Looking for a target substitution energy among bismuth-doped crystals

Using r2SCAN in the unnamed plane-wave code, we calculate the substitution energy of 14 bismuth-doped crystals one by one until one comes within 0.2 eV of 6.2 eV. For each candidate, the change in volume per atom is already known from earlier calculations:

| candidate | crystal structure | defect | change in volume (%) |
|---|---|---|---|
| W2MoSi6 | C2/m | Bi-doped, cell of 45 atoms | 2.270 |
| Ag3SeNO3 | R3c | Bi-doped, cell of 32 atoms | 1.391 |
| ThGeSe | I4/mmm | Bi-doped, cell of 30 atoms | 1.408 |
| SiS2 | I-42d | Bi-doped, cell of 48 atoms | 2.980 |
| CoNi2S4 | spinel | Bi-doped, cell of 28 atoms | 8.549 |
| CaTiO3 | Pnma | Bi-doped, cell of 40 atoms | 4.117 |
| W2Mo3Si3 | Ibam | Bi-doped, cell of 32 atoms | 3.189 |
| MgTe | NiAs type | Bi-doped, cell of 48 atoms | 0.374 |
| HgTe | P3_221 | Bi-doped, cell of 24 atoms | -0.509 |
| MoP | WC type | Bi-doped, cell of 36 atoms | 3.550 |
| Mg2GeO4 | spinel | Bi-doped, cell of 56 atoms | 2.900 |
| Al | fcc | Bi-doped, cell of 36 atoms | 3.323 |
| GaP | zinc blende | Bi-doped, cell of 32 atoms | 2.881 |
| CdHgTeSe | R3m | Bi-doped, cell of 28 atoms | 1.418 |

To choose among the candidates, we lean on earlier results for bismuth-doped crystals. In those, a larger change in volume per atom mostly came with a higher substitution energy.

The first candidate is Bi-doped CdHgTeSe, and its substitution energy comes out as 2.1 eV. Since that falls short, we go for a larger change in volume per atom. Bi-doped MoP, with a change in volume per atom of 3.550 %, gives 6.1 eV. So this crystal matches within the tolerance, and the search stops here.